This section follows a search among 10 films that contain nitrogen for a minimum direct gap of 0.373 eV, within 0.060 eV, in which the candidates are calculated one at a time with PBE in VASP 6.6.1.

Earlier calculations provide the mean nearest-neighbour distance for every candidate, as collected below.

```
candidate       crystal structure    film  mean nearest-neighbour distance (Å)
ScAl2GaN4(110)               P4mm  10.7 Å                                 2.02
MgAl2N2(11-20)               R-3m   6.1 Å                                 1.91
Al3PN2(100)                  Imm2  10.0 Å                                 1.95
B3AsN2(100)                  Imm2   5.7 Å                                 1.53
AlCuNCl(11-20)               P3m1   9.7 Å                                 1.98
YScN2(010)                   C2/m   5.0 Å                                 2.17
GaInN2(11-20)                P3m1  10.2 Å                                 1.98
Ge2SiN4(010)               P2_1/m   7.6 Å                                 1.75
GaAl3N4(11-20)               R-3m   7.3 Å                                 1.98
MgZrN2(11-20)                R-3m   8.0 Å                                 2.15
```

Earlier results for films that contain nitrogen show that those with a larger mean nearest-neighbour distance mostly have a smaller minimum direct gap. This guides the choice among the candidates.

Taking GaInN2(11-20) as the first candidate, we obtain a minimum direct gap of 0.701 eV. Since the result exceeds the target, we turn to a larger mean nearest-neighbour distance and take MgZrN2(11-20), with 2.15 Å, which gives 0.841 eV. The result for MgZrN2(11-20) departs from the target, against the rule of thumb, which makes clear that the mean nearest-neighbour distance is not all that counts. The search proceeds nonetheless. As the last result is too high, we move to YScN2(010), whose mean nearest-neighbour distance is larger at 2.17 Å, and obtain 0.383 eV. With this value inside the tolerance, the crystal in question has been found.